For Al2O3 (R-3c), the goal is a mean nearest-neighbour distance of 1.877 Å, with a tolerance of 0.004 Å. The setting to vary is the share of Al replaced by Ga, and each run is a WC calculation in SIESTA. The available runs cover 0, 25, 50, 75 and 100 % and nothing in between.

Starting from 50 %, the calculation gives 1.891 Å.

The value is above the target. One point gives no direction, so we try 0 % next and get 1.864 Å.

Drawing a straight line through the last two points puts the target near 24 %. The closest setting we can use is 25 %, and it yields 1.877 Å.

This lies close enough to the target to end the search.